Among 12 crystals of space group F-43m that contain nitrogen, we look for one with a minimum optical phonon frequency of 290.43 cm⁻¹, to within 9.00 cm⁻¹. Candidates are calculated one after another with PBEsol in VASP. The table gives the bulk modulus of the candidates, taken from earlier calculations.

```
candidate  bulk modulus (GPa)
HfSi5N8                 275.0
Hf5GeN8                 227.7
Si5SnN8                 274.6
TiSi5N8                 286.1
Si4GePbN8               247.2
Si5CN8                  314.4
GeSn5N8                 182.2
ZrSi4GeN8               259.1
ZrSi5N8                 269.4
Hf5SiN8                 238.3
Zr5SiN8                 222.9
HfSi4GeN8               264.5
```

The choice is guided by earlier results for crystals of space group F-43m that contain nitrogen: in these, a higher bulk modulus mostly comes with a higher minimum optical phonon frequency.

We start with HfSi5N8. The result is 194.78 cm⁻¹.

Too low, so a higher bulk modulus is chosen: Si5CN8, at 314.4 GPa. Result: 291.25 cm⁻¹.

The result is within the tolerance, so this is the crystal that was looked for.